Matching a wanted elastic constant C44 within a set of crystals that contain cadmium

We search among 9 crystals that contain cadmium for one with an elastic constant C44 of 7.75 GPa. A difference of 1.00 GPa is allowed. Each candidate is calculated in turn with PET-MAD-S 1.6 in UPET.

Earlier calculations give the volume per atom of each candidate. The table below lists them.

| candidate | structure | volume per atom (Å³) |
|---|---|---|
| Sr2InCdHg4 | R-3m | 26.402 |
| CsCdCl3 | cubic perovskite | 29.021 |
| CdHg2Te2Se | P3m1 | 33.472 |
| Be2Cd2HgSe5 | P3m1 | 24.138 |
| CdGeN2 | R3m | 13.572 |
| CdHgTeS | P3m1 | 30.294 |
| ZnCdTe2 | P3m1 | 31.765 |
| Li4Cd2CS2 | P4/mmm | 15.587 |
| LiCd | Fd-3m | 18.535 |

Among crystals that contain cadmium, a larger volume per atom mostly goes with a lower elastic constant C44. Earlier results show this. It guides our choice. We start with CdGeN2. The result is 44.59 GPa. The result is too high. A crystal with a larger volume per atom should help. We choose CdHg2Te2Se, at 33.472 Å³, and get 7.14 GPa. That is close enough. CdHg2Te2Se gives 7.14 GPa, which matches the target of 7.75 GPa.